The question is at which share of Al replaced by Ge the lattice parameter a of Al2SbAs (Cm) reaches 22.0184 Å, within 0.0100 Å. I answer it with PET-OMat-S+D3(BJ) calculations in UPET. The set of settings I can compute is fixed to 0, 4.17, 8.33 and 16.67 %, and no other setting can be checked.

The first run, at 0 %, gives 21.7549 Å. I began at the extreme setting of the range. That result fell short of the target, which leaves only the settings on one side. With 4.17 % I get 21.7600 Å. The value moved toward the target without reaching it, so I continue to 8.33 %. It gives 21.7949 Å. The direction was right, but the step too short. At 16.67 %, further on, the result is 22.0155 Å. With this the target is met, and I close the search after four runs.

Below, the runs described in this protocol are given in the order in which I made them.

```
share replaced (%)    a (Å)
0                   21.7549
4.17                21.7600
8.33                21.7949
16.67               22.0155
```